The question is which share of As replaced by P brings the bulk modulus of In2CdSnAs4 (I-42m) to 57.27 GPa, within 0.50 GPa. Runs with PBEsol in VASP 6.6.1 are used to find it. Only the settings 0, 25, 50, 75 and 100 % are accessible in the calculations.

The first run, at 0 %, gives 55.24 GPa. The first run was made at an extreme setting. Its result was too low. This left only the settings on one side as candidates. The next choice was 25 %, which gave 57.55 GPa. The result meets the target of 57.27 GPa within the tolerance. No further run is needed, and the search ends after two runs.